**Screening crystals of space group P-43m for a target Young's modulus**

Which of 14 crystals of space group P-43m has a Young's modulus of 39 GPa, within 5 GPa? We calculated the Young's modulus with PBEsol in VASP 6.6.1, one candidate at a time.

Earlier calculations provide the volume per atom for all candidates, as summarised below.

| candidate | volume per atom (Å³) |
|---|---|
| Al4AsP3 | 21.05 |
| ZnCd3Te4 | 32.54 |
| Zn4SeS3 | 20.00 |
| Na3NbS4 | 40.31 |
| Cu3PSe4 | 20.21 |
| Na3LuCdSe4 | 28.00 |
| WSi3C4 | 11.21 |
| Zr3TiPd4Sn4 | 20.53 |
| Rb4SnS4 | 33.03 |
| Mg4Ni3AgSb4 | 19.13 |
| Na3CaBiSe4 | 31.39 |
| Zn4SeO3 | 14.03 |
| Cd3HgSe4 | 28.42 |
| Al3InP4 | 21.57 |

Earlier results establish a tendency within crystals of space group P-43m: those with a larger volume per atom mostly have a lower Young's modulus. The candidates were chosen with this in mind.

For Na3NbS4, the first candidate, the calculation yields 8 GPa. To raise the result, we selected a crystal with a smaller volume per atom: ZnCd3Te4, at 32.54 Å³. Its calculation yields 43 GPa. This crystal thus satisfies the target of 39 GPa within the tolerance and is the one sought.